The aim here is to find the biaxial strain in the (001) plane at which the minimum optical phonon frequency of TiSiO4 (Cmmm) reaches 95.4 cm⁻¹, within 0.9 cm⁻¹. Calculations with PET-OMat-S in UPET provide the answer. Because runs can only be performed at -1, -0.5, 0, +0.5 and +1 %, the question comes down to choosing among these settings.

To begin with, a run at 0 % gives 91.8 cm⁻¹. This result is below the target, and one run alone cannot show which way the setting should move, so the next run is made at +1 %, giving 70.2 cm⁻¹. Since the last step led in the wrong direction, the next calculation goes to the opposite side, at -0.5 %, and yields 94.9 cm⁻¹. This is within the tolerance of the target value, so no further runs are needed.